At what biaxial strain in the (001) plane does the density of Cu3Au (Cu3Au type) come to 12.478 g/cm³, within 0.010 g/cm³? Calculations with PBEsol in VASP 6.6.1 answer this. The available settings are limited to 0, +1.2, +2.4 and +3.6 %.

Our first try is at 0 %, which gives 12.556 g/cm³.

Our current value is too high, and stretching a crystal usually lowers its density. The search therefore moves to +1.2 %, which gives 12.480 g/cm³. The result is close enough to the target, so we are done after two runs.